Here the task is to tune the share of Pd replaced by Au until the lattice parameter a of Pd (fcc) is 4.00 Å, within 0.01 Å. The runs are done with PBE in Quantum ESPRESSO 7.5. In this exercise, calculations are limited to 0, 25, 50, 75 and 100 %.

The calculation at 75 % comes out at 4.10 Å. Too high so far. Since one run says nothing about the direction, we add a run at 50 %. It gives 4.05 Å.

From a straight line through the last two points, the target should lie near 25 %. The closest setting we can use is 25 %, and there the result is 4.00 Å. This lies within the tolerance of the target, so no further runs are needed.